The exercise asked which of 10 point defects in crystals that contain tellurium had a change in volume per atom of -3.3 %, within 0.1 %. The change in volume per atom was calculated with r2SCAN+D3(BJ)-ATM in the unnamed code, one candidate at a time. Earlier calculations had given the distance to the site's neighbours for every candidate. These values are collected in the following table.

| candidate | crystal structure | defect | mean distance to neighbours (Å) |
|---|---|---|---|
| Mg2Zn2Hg3Te7 | Cm | Al-doped, cell of 28 atoms | 2.6676 |
| Ga2CuAgTe2Se2 | C2 | I-doped, cell of 40 atoms | 2.8306 |
| ZnTe | zinc blende | C-doped, cell of 32 atoms | 2.4410 |
| Zn3Cd2Te2S3 | R3m | Sb-doped, cell of 40 atoms | 2.6166 |
| BeTe | zinc blende | Cl-doped, cell of 54 atoms | 2.5244 |
| Pt5Te2Se8 | P-3m1 | P-doped, cell of 45 atoms | 2.4144 |
| As2Te3 | R-3m | Br-doped, cell of 35 atoms | 3.1364 |
| ZnCdTe2 | R3m | 25% Al | 2.7017 |
| ZrGeTe4 | Cmc2_1 | Sb-doped, cell of 36 atoms | 2.9199 |
| GeBiTe3 | P-31m | P-doped, cell of 30 atoms | 2.3043 |

Earlier data on point defects in crystals that contain tellurium showed a larger distance to the site's neighbours mostly paired with a larger change in volume per atom. The next candidate was chosen with this in mind.

Starting with ZnCdTe2 with 25% Al, we found a change in volume per atom of -0.3 %. Being too high, the result led to the choice of P-doped Pt5Te2Se8, a crystal with a smaller distance to the site's neighbours of 2.4144 Å, which yielded -0.7 %. The last value exceeded the target, so P-doped GeBiTe3, with its smaller distance to the site's neighbours of 2.3043 Å, was calculated next, giving -3.3 %. With the value inside the tolerance around the target of -3.3 %, this crystal was the answer, found after three runs.